At which pressure does the exciton binding energy of ZnH6C2 (P2_1/c) reach 1.00 eV, within 0.03 eV? I answer this with HSE06+BSE calculations in VASP. Before these calculations, I relaxed the crystal structures with HSE06+D3. The available settings are 0, 1, 2, 3 and 4 GPa. I cannot run the calculation at any other value.

I start at 0 GPa, which gives 1.46 eV. Because the first run, at the end of the range, gave a value that was too high, I could only move in one direction. I chose 1 GPa and obtained 1.22 eV. From the last two runs, a linear estimate gives roughly 1.9 GPa. I use 2 GPa, as close as the settings allow, and get 1.07 eV. Still short of the target, I go further in the same direction, to 4 GPa, which gives 0.90 eV. A linear estimate from the last two runs puts the target near 2.8 GPa, so I run at 3 GPa, the closest setting available. It gives 0.98 eV. The value is within the tolerance, which completes the search in five runs.

Below is the full list of runs described above, from first to last.

```
pressure (GPa)  binding energy of the lowest direct exciton (eV)
0                                                           1.46
1                                                           1.22
2                                                           1.07
4                                                           0.90
3                                                           0.98
```